Here is the search for a maximum atomic spin moment of 1.228 μB, within 0.100 μB, among 9 films with (001) faces that contain silicon. Each candidate was calculated in turn with PBEsol in Quantum ESPRESSO. From calculations done before, the mean nearest-neighbour distance of each candidate is as follows:

```
candidate,crystal structure,film,mean nearest-neighbour distance (Å)
Fe2SiGe(001),P2_1,4.5 Å,2.3045
Ti4VSi3(001),–,"10 Å, V at the surface",2.4744
MnCoSi(001),Pnma,10.2 Å,2.2957
LaMnSi2(001),Cmcm,4.0 Å,2.5424
Ti4AlSi3(001),–,"10 Å, Al at the surface",2.4829
CrMoSi2(001),P2_1,14.1 Å,2.3917
MnSi(001),P2_13,8.9 Å,2.3101
Co2PtSi(001),–,"9 Å, Si at the surface",2.4338
Ti4CuSi3(001),–,"10 Å, Cu at the surface",2.4385
```

The guide here was a trend from earlier results for films with (001) faces that contain silicon, in which a larger mean nearest-neighbour distance mostly comes with a smaller maximum atomic spin moment.

1. Starting with Ti4VSi3(001), I got a maximum atomic spin moment of 0.612 μB.
2. The value was below the target. Going to a smaller mean nearest-neighbour distance meant Co2PtSi(001), at 2.4338 Å, which gave 1.269 μB.

This one fits, and the search ended after two runs.